Goal: a formation energy of -2.6568 eV/atom, within 0.1000 eV/atom, among 11 crystals that contain titanium. Candidates are calculated singly with r2SCAN in VASP.

From earlier calculations, the candidates have the following mean nearest-neighbour distances:

| candidate | structure | mean nearest-neighbour distance (Å) |
|---|---|---|
| TiAlAg | P6_3/mmc | 2.674 |
| TiTaWSi6 | P2 | 2.531 |
| ZrTi2N3 | P-3m1 | 2.164 |
| ZrHf2TiO8 | I-4 | 1.972 |
| HfTiPb2O6 | I4/m | 2.121 |
| TiRu5W4 | P4/mmm | 2.690 |
| TiMo2N3 | P-6m2 | 2.151 |
| ZrTiPt2Si2 | Pmn2_1 | 2.521 |
| TiTaO4 | I4_1md | 1.975 |
| ZrTi3O8 | P-42m | 1.908 |
| TiNb2WO8 | Pm | 1.979 |

The choice of candidate rests on a trend from earlier results for crystals that contain titanium. Those with a larger mean nearest-neighbour distance mostly show a higher formation energy.

First comes ZrHf2TiO8, whose formation energy is -3.7222 eV/atom. The result is too low. With a larger mean nearest-neighbour distance of 2.164 Å, ZrTi2N3 is next and gives -1.9347 eV/atom. A straight line through the last two results puts the target at a mean nearest-neighbour distance of about 2.086 Å. Of the remaining candidates, HfTiPb2O6 comes nearest, at 2.121 Å, and gives -2.7021 eV/atom. This crystal is the one sought, and the search ends.